**Finding a target mean nearest-neighbour distance among crystals of four elements**

Starting from 10 crystals of four elements, candidates were calculated one by one with PBEsol in VASP 6.6.1 to find one with a mean nearest-neighbour distance of 2.29 Å, within 0.02 Å.

The following table lists the mean atomic mass of each candidate, which was known before any calculation.

```json
[
  {"candidate": "Ce3TaCl3O6 (P6_3/m)", "mean atomic mass (u)": 61.82},
  {"candidate": "Zn2Ni2SbAs (P4mm)", "mean atomic mass (u)": 74.14},
  {"candidate": "ZrHfW2Mo2 (Imm2)", "mean atomic mass (u)": 138.22},
  {"candidate": "K2ZrWS6 (P4/mmm)", "mean atomic mass (u)": 54.56},
  {"candidate": "Al2CuAgO4 (P-6m2)", "mean atomic mass (u)": 36.17},
  {"candidate": "Ti2ZnCuSi4 (P-4m2)", "mean atomic mass (u)": 42.12},
  {"candidate": "HfSnSO2 (P4/mmm)", "mean atomic mass (u)": 72.25},
  {"candidate": "Sr2HfTiO6 (P4/mcc)", "mean atomic mass (u)": 49.76},
  {"candidate": "Al5GaAs3P3 (P3m1)", "mean atomic mass (u)": 43.53},
  {"candidate": "AlGa2InP4 (P3m1)", "mean atomic mass (u)": 50.64}
]
```

Earlier results for crystals of four elements showed that those with a higher mean atomic mass mostly had a larger mean nearest-neighbour distance. This guided the choice of candidates.

First, Sr2HfTiO6 was calculated, giving 2.10 Å. To raise the value, a higher mean atomic mass was needed. HfSnSO2, with a mean atomic mass of 72.25 u, came next and gave 2.30 Å. This crystal met the target of 2.29 Å and was therefore the one sought.